Pressure and the volume per atom of Ti2Fe4SnC (P4/mmm)

Calculations with PET-OMat-S in UPET were used to find at which pressure the volume per atom of Ti2Fe4SnC (P4/mmm) came to 11.534 Å³, within 0.040 Å³. Runs were possible only at 0, 4, 8 and 12 GPa.

The search began at 0 GPa, which gave 11.889 Å³.

At this point the result was too high. It is known that pressure lowers the volume per atom, so the search moved to 4 GPa. This gave 11.662 Å³.

A linear estimate from the last two runs put the target at about 6.3 GPa, so the next run was at 8 GPa, the closest setting available. It gave 11.454 Å³.

Between the adjacent settings 4 GPa and 8 GPa, the result passed through 11.534 Å³ without either value landing within the tolerance. The recorded best was 8 GPa, with 11.454 Å³. On a straight line between the two results, the target would be reached at about 6.5 GPa.